# Screening point defects in crystals that contain tin for a target substitution energy

The task is to find, among 12 point defects in crystals that contain tin, a crystal whose substitution energy is 1.02 eV within 0.10 eV. Each candidate is computed in turn with PBEsol in VASP 6.6.1.

Before starting, we collect the change in volume per atom of each candidate from earlier calculations in a table.

```
candidate   crystal structure                      defect  change in volume (%)
Si4GeSn2C5                 Pm  In-doped, cell of 24 atoms                −0.210
GaCuSn2O6                  R3  Pb-doped, cell of 40 atoms                 3.550
Ge2SnSe2S                P3m1   P-doped, cell of 24 atoms                −1.471
Sn                   P6_3/mmc  Sb-doped, cell of 36 atoms                 0.421
SiGe2SnO8                  C2  Bi-doped, cell of 24 atoms                 6.068
TiSn3SeS7                  Cm  Bi-doped, cell of 24 atoms                 1.798
SiSn              zinc blende   B-doped, cell of 32 atoms                −4.820
Sr3Sn2O7                 Cmcm  Nb-doped, cell of 24 atoms                 0.922
Cu2HgSnS4               I-42m  Pb-doped, cell of 32 atoms                 1.038
Si2SnN4                    Pm  Ga-doped, cell of 28 atoms                 1.639
CdSnP2                    R3m  Ag-doped, cell of 28 atoms                −1.190
Si3Ge3SnC                Pmm2  Bi-doped, cell of 32 atoms                 0.731
```

Among point defects in crystals that contain tin, earlier results show that the substitution energy is mostly higher where the change in volume per atom is larger. This rule guides the search.

For In-doped Si4GeSn2C5, the first candidate, the result is −0.10 eV. Too low, then. Next is Bi-doped TiSn3SeS7, whose change in volume per atom of 1.798 % is larger, and it yields 0.95 eV. Since this crystal meets the target, the search is complete after two runs.